We search for the biaxial strain in the (001) plane that brings the net spin moment per atom of Mn2Fe2Co10NiPd (I4/mmm) to 1.310 μB, within 0.004 μB, using PBEsol calculations in VASP. Calculations are available only at -2, -1, 0, +1 and +2 %.

We start at −1 % and obtain 1.341 μB. The result exceeds the target, but one run cannot show the direction. A second run, at 0 %, yields 1.363 μB. Fitting a straight line to the last two runs puts the target near −2.4 %. At −2 %, the nearest available setting, the result is 1.309 μB. This lies within the tolerance, and the search is complete.